Using the unnamed code with HSE06, we calculate the ionisation energy of one candidate at a time until one of the 12 single layers comes within 0.060 eV of 7.519 eV. The crystal structures were relaxed beforehand with a different method, PBEsol.

Before starting, it helps to look at what is already known. The band gap of each candidate has been calculated before and is given below.

| candidate | band gap (eV) |
|---|---|
| CuCl2 | 2.5 |
| SnO2 | 4.4 |
| SbBrO | 2.4 |
| SnS2 | 2.5 |
| SnSe2 | 1.4 |
| CrClO | 3.5 |
| MnNiCl4 | 3.5 |
| Ga6Te4SeS | 2.4 |
| PdPtCl4 | 2.8 |
| CrBrO | 3.0 |
| Li3Ga2FeS6 | 2.2 |
| Li3ScGa2S6 | 3.6 |

Among single layers, a larger band gap has mostly gone with a higher ionisation energy in earlier results. This tells us where to look first.

We begin with SnSe2, which gives 6.482 eV. That is too low, so we turn to a crystal with a larger band gap: SbBrO, with 2.4 eV. It gives 6.968 eV. To bring the result up, we pick a crystal with a larger band gap, namely PdPtCl4 at 2.8 eV. The calculation gives 7.343 eV. Drawing a straight line through the two latest results, we expect the target at a band gap of about 3.0 eV. We take CrBrO, at 3.0 eV, and obtain 6.948 eV. The result for CrBrO moved away from the target, against the rule of thumb. So band gap is not all that counts, and we carry on with the search. Since we are below the target, we move to a larger band gap. The candidate is CrClO (3.5 eV), and it gives 7.532 eV. This crystal is the one we were looking for, since its result lies within the tolerance of the target.